# Dependence of the density of CrMoN2 (Pmm2) on the biaxial strain in the (001) plane

Calculations with vdW-DF-cx, performed in SIESTA 5.4.2, are used to find the biaxial strain in the (001) plane at which CrMoN2 (Pmm2) has a density of 8.266 g/cm³, allowing a deviation of 0.008 g/cm³. Calculations are available only at the settings -1.5, -1, -0.5 and 0 %.

The first run, at 0 %, gives 8.101 g/cm³.

At this stage the value was too low. It is known that stretching a crystal usually lowers its density. The search therefore turned to -1 %, and the result was 8.213 g/cm³.

From the last two runs, a linear estimate puts the target at roughly -1.47 %. At -1.5 %, the nearest setting available, the result is 8.269 g/cm³.

This meets the target of 8.266 g/cm³ within the tolerance, and the search concludes after three runs.

Each run mentioned above appears in the table below, listed in the order of its calculation.

```
strain (%)  density (g/cm³)
0                     8.101
-1                    8.213
-1.5                  8.269
```